At what shear strain between [001] and [100] does the band gap of Al2GaAsP2 (Imm2) come to 1.367 eV, within 0.009 eV? This is answered by calculations with PBE, carried out in CP2K 2026.2. Within this data set, results can only be looked up at 0, +1.5, +3 and +4.5 %.

At +1.5 %, the first calculation gives 1.518 eV.

The result lies above the target. To learn which way to go, a second run is made at +4.5 %, giving 1.371 eV. That lies close enough to the target of 1.367 eV, so no further runs are needed.